So for Rb2O (antifluorite), we're looking for the pressure where the lattice parameter a comes out at 6.688 Å, within 0.007 Å. The runs are optB88-vdW, done in CP2K. We can't pick any setting we like. We can run at 0, 0.5, 1, 1.5 and 2 GPa, and only there.

Start with 0.5 GPa. It comes out at 6.742 Å. The last value was too high. We know pressure usually shortens the lattice parameters. That tells us the side to search. 1.5 GPa is next, and it gives 6.674 Å. We know it's between 0.5 GPa and 1.5 GPa. Try 1 GPa. That gives 6.707 Å. We cannot meet the target of 6.688 Å with any setting. The two neighbours 1 GPa and 1.5 GPa bracket it. Each one misses. The closer one is 1.5 GPa, at 6.674 Å. Straight-line interpolation gives about 1.29 GPa.